### Screening crystals of two elements for a target extinction coefficient at 193 nm

Among 14 crystals of two elements, one with an extinction coefficient at 193 nm of 0.537, within 0.070, is sought. The extinction coefficient at 193 nm is obtained with HSE06 in VASP, one candidate per run. The table lists the band gap of each candidate, taken from earlier calculations.

```
candidate	structure	band gap (eV)
BeS	P4_2/mnm	4.275
NaO	P4_2/mnm	4.012
SiN2	Pa-3	6.890
SiC	zinc blende	2.249
Ga2S3	Cc	3.013
KO	P4_2/mnm	3.192
MgSe	zinc blende	3.609
CaH2	fluorite	1.105
GaN	zinc blende	3.057
CaF2	fluorite	9.314
BeO	P4_2/mnm	9.200
MgSe	rock salt	2.660
SiC	P3m1	2.669
ScN	zinc blende	3.642
```

The candidates are crystals of two elements. For such crystals of two elements, earlier results link a larger band gap with a lower extinction coefficient at 193 nm in most cases. The choice relies on this link. Starting with CaF2, the result is 0.000. To bring the value up, SiN2 is calculated next, with a smaller band gap of 6.890 eV. It yields 0.000. The result is too low, so the next candidate has a smaller band gap: BeS, at 4.275 eV. It gives 0.115. The value falls short of the target, so the search moves to a smaller band gap. GaN, at 3.057 eV, gives 0.386. Fitting a straight line to the last two points gives a target band gap near 2.378 eV. SiC (zinc blende), with 2.249 eV, is the nearest candidate left and gives 0.540. With this result the target of 0.537 is met, and the search stops after five runs.